The aim of this part of the work was to locate the biaxial strain in the (010) plane for which the strain normal to the plane of TiTaAl4 (Amm2) equals 1.502 % within a tolerance of 0.100 %. The calculations were carried out with PBE in the unnamed plane-wave code. Since runs are possible only at -2, -1, +1 and +2 %, the answer is restricted to these values.

At +1 %, the initial run gives -0.732 %.

It is known that a crystal that is stretched in a plane usually gets thinner across it. As the current result was too low, this pointed to -2 % as the next setting, and the run there gave 1.451 %. The result is thus within the tolerance, and the search concluded after two runs in total.